Pressure at which CaRuSeO2 (P4/mmm) attains the wanted lattice parameter a

Sought is the pressure at which CaRuSeO2 (P4/mmm) has a lattice parameter a of 3.85 Å, within 0.01 Å. Calculations with PBE in VASP are used. Only 0, 5, 10 and 15 GPa are supported as settings for new runs.

The first run, at 0 GPa, gives 3.91 Å. It is known that pressure usually shortens the lattice parameters. With the current value too high, 5 GPa was therefore chosen next, and 3.88 Å was obtained.

The linear estimate based on the last two runs is 10.0 GPa. Taking the nearest available setting, 10 GPa, yields 3.85 Å. Since the target is reached within the tolerance, the search is complete.